### Finding a crystal with a chosen bulk modulus among crystals of space group P6_3mc

Among 11 crystals of space group P6_3mc, we search for one with a bulk modulus of 164.27 GPa within 7.00 GPa, calculating each candidate separately with SevenNet-l3i5 in SevenNet. For each candidate, the formation energy was already available from earlier calculations:

```
candidate	formation energy (eV/atom)
ZrSiC2	0.0780
LaAuPb	-0.7170
MoSiC2	0.1976
MgZnSe2	-0.9669
ZnO	-1.4367
Mg2Ge3O8	-1.9827
VSiC2	0.0169
SiSnC2	0.4134
ZrHfVRe3	-0.4017
NbGaC2	0.2900
TaGaC2	0.2101
```

Earlier results for crystals of space group P6_3mc show that those with a higher formation energy mostly have a higher bulk modulus. This was used to guide the choice of the next candidate.

1. Starting with VSiC2, the calculated bulk modulus is 234.00 GPa.
2. The value lies above the target. The next candidate, MgZnSe2, has a lower formation energy of −0.9669 eV/atom and gives 48.20 GPa.
3. From a straight line through the last two results, the target should lie at a formation energy of about −0.3523 eV/atom. ZrHfVRe3, at −0.4017 eV/atom, is the nearest of those left and gives 233.28 GPa.
4. A linear estimate from the last two results points to a formation energy of about −0.6124 eV/atom. The closest remaining candidate is LaAuPb, with −0.7170 eV/atom, which gives 61.30 GPa.

To reach the target of 164.27 GPa, the search rule and the values obtained so far call for a formation energy in the range −0.7170 eV/atom to −0.4017 eV/atom. The untried candidates all lie outside this range, and for this reason no further runs were made. The best result remains that of ZrHfVRe3, 233.28 GPa.